# Search among crystals that contain indium for a target maximum zone-centre phonon frequency without LO shift

This section looks for a maximum zone-centre phonon frequency without LO shift of 656.94 cm⁻¹ among 10 crystals that contain indium, with a tolerance of 10.00 cm⁻¹. Calculations use PET-OMAD-S in UPET and are done one by one. Earlier calculations provide the mean nearest-neighbour distance for all candidates. They are listed here.

| candidate | structure | mean nearest-neighbour distance (Å) |
|---|---|---|
| ScInN2 | R3m | 2.1043 |
| In4Au | Ccce | 2.8283 |
| AlGaIn2As4 | P-42m | 2.5135 |
| AlIn4BAs6 | C222 | 2.4078 |
| AlGa2InSb4 | Cm | 2.6693 |
| YScIn2N4 | P2/m | 2.3012 |
| GaInSb2N4 | P3m1 | 2.0778 |
| Al4GaIn2As7 | Imm2 | 2.4801 |
| Al2In4PN5 | Cm | 2.0687 |
| AlIn2Sb3 | I-4m2 | 2.7466 |

For crystals that contain indium, a larger mean nearest-neighbour distance mostly goes with a lower maximum zone-centre phonon frequency without LO shift. The choice of candidate follows this.

Al4GaIn2As7 is calculated first. The maximum zone-centre phonon frequency without LO shift is 355.48 cm⁻¹.

This is too low. A crystal with a smaller mean nearest-neighbour distance is next: Al2In4PN5, with 2.0687 Å. It gives 653.92 cm⁻¹.

This crystal matches the target. No further candidates are needed.